## The biaxial strain in the (001) plane at which Sc5InN6 (P4/mmm) reaches a chosen volume per atom

At which biaxial strain in the (001) plane does the volume per atom of Sc5InN6 (P4/mmm) reach 11.537 Å³, within 0.020 Å³? Calculations with r2SCAN in VASP answer this. Calculations can only be carried out at the following settings: -3, -2, -1 and 0 %.

At 0 %, the first calculation gives 11.687 Å³.

The value so far is too high. Since stretching a crystal usually gives it more volume, the next setting to try is -1 %, which gives 11.529 Å³. This is within the tolerance of the target, so the search ends here.